Young's modulus as the selection criterion among crystals of the WC type

The target was a Young's modulus of 40 GPa, within 10 GPa, among 9 crystals of the WC type. Calculations used PET-MAD-S 1.6 in UPET, one candidate at a time.

For reference, the candidates' mean nearest-neighbour distances from earlier calculations were as follows.

```
candidate  mean nearest-neighbour distance (Å)
WP                                      2.4588
LuMg                                    3.3206
GaP                                     2.5938
VN                                      2.0576
TaC                                     2.2700
MoN                                     2.1818
AlAg                                    2.8011
CrN                                     2.0202
WN                                      2.1872
```

Earlier results for crystals of the WC type showed that those with a larger mean nearest-neighbour distance mostly had a lower Young's modulus. This trend guided the choice of candidates.

1. The first calculation, for TaC, returned 306 GPa.
2. Above target, so the search moved to a larger mean nearest-neighbour distance: GaP (2.5938 Å) gave 84 GPa.
3. Linear estimate of the mean nearest-neighbour distance at the target: about 2.6580 Å. Nearest remaining candidate: AlAg (2.8011 Å). Result: 79 GPa.
4. Since the value exceeded the target, LuMg was chosen for its larger mean nearest-neighbour distance of 3.3206 Å. Its result was 38 GPa.

It matched 40 GPa within the tolerance, which identified it as the crystal looked for. The search took four runs.